The band gap of crystals that contain tin: locating a chosen value

One at a time, 11 crystals that contain tin are calculated with HSE06 in the unnamed plane-wave code until one shows a band gap of 2.840 eV, within 0.200 eV. The structures used here had been relaxed beforehand with r2SCAN. Already known for each candidate is the mean atomic mass, given in the following table.

```json
[
  {"candidate": "SrMg2InSn", "structure": "I4mm", "mean atomic mass (u)": 73.95},
  {"candidate": "In2SnTe", "structure": "I-42d", "mean atomic mass (u)": 118.99},
  {"candidate": "InPd6Sn", "structure": "Fm-3m", "mean atomic mass (u)": 109.01},
  {"candidate": "Ni3Sn2Sb", "structure": "P6/mmm", "mean atomic mass (u)": 89.21},
  {"candidate": "HfGe2SnO8", "structure": "I-4", "mean atomic mass (u)": 47.54},
  {"candidate": "SrCaSn2O6", "structure": "P4/mmm", "mean atomic mass (u)": 46.11},
  {"candidate": "Ge11Sn3", "structure": "R3m", "mean atomic mass (u)": 82.50},
  {"candidate": "ZrPtSn", "structure": "half-Heusler", "mean atomic mass (u)": 135.00},
  {"candidate": "Mg2SiSnO6", "structure": "R3", "mean atomic mass (u)": 29.14},
  {"candidate": "MgAg2SnTe4", "structure": "I-42m", "mean atomic mass (u)": 108.64},
  {"candidate": "CdAg2SnSe4", "structure": "I-42m", "mean atomic mass (u)": 95.34}
]
```

The choice is guided by earlier results for crystals that contain tin: in these, a higher mean atomic mass mostly comes with a smaller band gap.

The first candidate is Mg2SiSnO6, and its band gap comes out as 5.460 eV. Next, because the value is too high, comes SrMg2InSn, whose mean atomic mass of 73.95 u is higher. Its result is 0.000 eV. By a linear estimate from the last two results, the target corresponds to a mean atomic mass of about 50.64 u. The closest remaining candidate, HfGe2SnO8 at 47.54 u, gives 4.250 eV. No crystal was found. According to the guiding rule and the values computed so far, the wanted structure should have a mean atomic mass between 47.54 u and 73.95 u, but no untried candidate has a value in that range. The closest result was the 4.250 eV obtained for HfGe2SnO8.